### Searching point defects in crystals that contain hafnium for a target defect formation energy

This section identifies which of 16 point defects in crystals that contain hafnium has a defect formation energy of 6.5 eV, within 0.7 eV. We calculated candidates one by one with PBEsol in Quantum ESPRESSO.

Earlier calculations give the maximum shift of a host atom of every candidate. These values are listed below.

| candidate | crystal structure | defect | max. shift of a host atom (Å) |
|---|---|---|---|
| Hf2Ta3C5 | C2/m | C vacancy (next to 3 Hf and 3 Ta), cell of 29 atoms | 0.10 |
| HfTiO4 | C2/m | Hf vacancy, cell of 35 atoms | 0.52 |
| Hf4CN2 | Cmme | C-on-N antisite (site 2 of 2), cell of 28 atoms | 0.01 |
| Zr2Hf2CN2 | R3m | Hf interstitial, cell of 29 atoms | 0.25 |
| HfSnO4 | Cmmm | Hf-on-Sn antisite, cell of 24 atoms | 0.01 |
| HfTi3O8 | Cmmm | O vacancy (site 1 of 3), cell of 23 atoms | 0.44 |
| Zr3HfO8 | I-42m | Zr vacancy (site 2 of 2), cell of 23 atoms | 0.29 |
| Hf8N5 | P-4m2 | Hf vacancy (site 2 of 4), cell of 25 atoms | 0.12 |
| HfO2 | P4_2/nmc | Hf vacancy, −3% biaxial strain in the (001) plane, cell of 23 atoms | 0.25 |
| HfTiPb2O6 | P4mm | O vacancy (next to 2 Hf), cell of 29 atoms | 0.47 |
| HfB2 | P6/mmm | B vacancy, cell of 23 atoms | 0.04 |
| Y2HfSiO7 | Cm | O vacancy (site 1 of 5), cell of 32 atoms | 0.07 |
| Hf9W4S | P6_3/mmc | Hf-on-W antisite (next to 6 Hf and 6 W), cell of 28 atoms | 0.04 |
| HfMoN2 | P-6m2 | Mo vacancy, cell of 35 atoms | 0.14 |
| HfMo2 | cubic Laves | Hf vacancy, cell of 23 atoms | 0.01 |
| Zr2HfTiN4 | R3m | Zr-on-Ti antisite, cell of 32 atoms | 0.06 |

For point defects in crystals that contain hafnium, earlier results show that the defect formation energy is mostly higher where the maximum shift of a host atom is larger. The search made use of this. The Zr vacancy in Zr3HfO8 was calculated first. It gives 17.0 eV. The result exceeds the target. The C-on-N antisite in Hf4CN2, with its smaller maximum shift of a host atom of 0.01 Å, gives 2.0 eV. The linear estimate for the maximum shift of a host atom is 0.09 Å. Among those left, the C vacancy in Hf2Ta3C5 is closest, at 0.10 Å. Its value is 0.9 eV. The result for the C vacancy in Hf2Ta3C5 moved away from the target, against the rule of thumb. The maximum shift of a host atom is not all that counts. To raise the result, we chose the Hf interstitial in Zr2Hf2CN2, whose maximum shift of a host atom is larger (0.25 Å). This gives 6.7 eV. This crystal meets the target of 6.5 eV, and the search ends.